The aim of this series is to determine at which strain along [0001] under uniaxial stress the volume per atom of InSb (wurtzite) reaches 35.80 Å³, within 0.05 Å³. Calculations with MS-PBEl in VASP are used to answer this. It should be noted that results can be obtained only at -2.4, -1.2, 0, +1.2 and +2.4 %.

The initial run was made at 0 % and produced 35.55 Å³. The value obtained so far is too low. Since stretching a crystal usually gives it more volume, the next run was made at +2.4 %, which gives 36.07 Å³. On a straight-line estimate through the last two results, the target lies at about +1.2 %. The next run was therefore made at +1.2 %, the nearest possible setting, and gave 35.81 Å³. This lies within the tolerance of the target, and the search is concluded after three runs.